It is to be found which of 8 crystals of two elements reaches a density of states at the Fermi level of 0.851 states/eV per atom to within 0.020 states/eV per atom. For this, vdW-DF-cx calculations in VASP are run on one candidate at a time. Values of mean nearest-neighbour distance from earlier calculations are given below for each candidate.

| candidate | structure | mean nearest-neighbour distance (Å) |
|---|---|---|
| MoSb | CsCl type | 2.8532 |
| HfN | WC type | 2.2834 |
| MnW | Cmmm | 2.5495 |
| HfN | wurtzite | 2.1068 |
| HfN | zinc blende | 2.1104 |
| FeMo | CsCl type | 2.5740 |
| HfN | NiAs type | 2.2542 |
| InMo | CsCl type | 2.8371 |

The selection is guided by a trend seen in earlier results for crystals of two elements: where the mean nearest-neighbour distance is larger, the density of states at the Fermi level is mostly higher as well. A first calculation was made for HfN (zinc blende), giving 0.319 states/eV per atom. Since the result was too low, FeMo was chosen next for its larger mean nearest-neighbour distance of 2.5740 Å. A value of 1.104 states/eV per atom was obtained. Since the result was too high, HfN (NiAs type) was chosen next for its smaller mean nearest-neighbour distance of 2.2542 Å. A value of 0.275 states/eV per atom was obtained. A straight line through the last two results puts the target at a mean nearest-neighbour distance of about 2.4764 Å. Of the remaining candidates, MnW comes nearest (2.5495 Å), and it gave 0.849 states/eV per atom. This is the crystal that was looked for, and no further candidates are examined. In total, four runs were required.